We want a density of states near the Fermi level of 1.16 states/eV per atom for Ti3TaCo12 (R-3m), within 0.01 states/eV per atom. The setting to change is the biaxial strain in the (0001) plane. All runs are LDA calculations in Quantum ESPRESSO 7.5. We can only run the calculation at -1.2, 0, +1.2 and +2.4 %. No other settings are available.

The first run, at 0 %, gives 1.19 states/eV per atom. The value is too high. We do not yet know the direction, so a second run is made at −1.2 %. The result is 1.16 states/eV per atom. This is close enough to 1.16 states/eV per atom. The search ends after two runs.